## Searching among crystals that contain lithium for a given density

This search runs through 12 crystals that contain lithium to find a density of 5.81 g/cm³, allowing 0.20 g/cm³. Calculations with PBE in VASP are done for one crystal at a time.

Listed below is the mean atomic mass, already available, for each candidate.

| candidate | structure | mean atomic mass (u) |
|---|---|---|
| LiZrN | P4/mmm | 37.39 |
| LiGe2P3 | P6/mmm | 40.85 |
| LiH5 | P6mm | 2.00 |
| Li3S2 | R-3m | 16.99 |
| LiTa2H2 | P-3m1 | 74.17 |
| Li3SeF | Pm-3m | 23.76 |
| Li2H7 | C2/m | 2.33 |
| Li3BrO | Pm-3m | 23.34 |
| Li2H | Pmmn | 4.96 |
| CsLiGe2S4 | P4/mmm | 51.67 |
| Li3H2 | P-62m | 4.57 |
| Li3Os | P-3m1 | 52.76 |

Earlier results for crystals that contain lithium show that those with a higher mean atomic mass mostly have a higher density. This guides the choice.

The calculation for Li3H2, the first candidate, yields 0.72 g/cm³.

This is too low, so a crystal with a higher mean atomic mass is next: LiGe2P3, with 40.85 u. It gives 3.27 g/cm³.

The result falls short of the target. The next candidate should have a higher mean atomic mass, and Li3Os, at 52.76 u, is chosen. It yields 5.81 g/cm³.

The target was 5.81 g/cm³. This crystal meets it within the tolerance, so the search stops here.